Finding the share of Sb replaced by As that gives GaSb (zinc blende) a set Debye temperature

The question is which share of Sb replaced by As brings the Debye temperature of GaSb (zinc blende) to 334.2 K, within 4.0 K. Each run uses PBEsol in VASP 6.6.1. Runs can be made at 0, 25, 50, 75 and 100 % and at no other settings.

The search starts at 0 % and gets 252.9 K. The first run sat at the edge of the settings and fell short. Only one side is left to try. 50 % comes next and yields 285.1 K. Not far enough yet. Continuing to 75 % gives 305.9 K. Right direction, too short a step. The next run, at 100 %, gives 332.1 K. This is within tolerance of the target, 334.2 K, and the search ends after four runs.

The runs above, in sequence:

```
share replaced (%)  elastic Debye temperature (K)
0                                           252.9
50                                          285.1
75                                          305.9
100                                         332.1
```